On the biaxial strain in the (100) plane at which Si3Ge (P-4m2) attains a set minimum optical phonon frequency

For Si3Ge (P-4m2), the biaxial strain in the (100) plane is varied until the minimum optical phonon frequency equals 118 cm⁻¹ within 1 cm⁻¹. All runs use PBEsol in Quantum ESPRESSO 7.5. Calculations are possible at 0, +1.2, +2.4 and +3.6 % and at no other setting.

The first run is made at +3.6 %. Result: 126 cm⁻¹. An extreme setting was used first and produced a result above the target. Only one side of the range is left to search. +2.4 % gave 122 cm⁻¹.

A linear estimate from the last two runs puts the target near +1.2 %. The closest setting available is +1.2 %, which gives 118 cm⁻¹. The target of 118 cm⁻¹ is met within the tolerance. The search is complete after three runs.